The aim is to find the biaxial strain in the (0001) plane at which the in-plane stress of LaAuGe (P6_3mc) reaches 2.4 GPa within 0.2 GPa. Each run uses PBEsol in the unnamed code. Only the settings -1.5, -0.75, +0.75 and +1.5 % are available for calculation.

The search starts at −1.5 %, which gives −2.2 GPa. The search has so far given a value that is too low. We used the fact that more stretching needs more tensile stress to choose the next setting. That setting is +0.75 %. The result is 1.2 GPa.

A straight line through the last two runs reaches the target at about +1.54 %. The nearest available setting is +1.5 %, which gives 2.4 GPa. This result matches the target of 2.4 GPa within the tolerance. The search ends here, after three runs.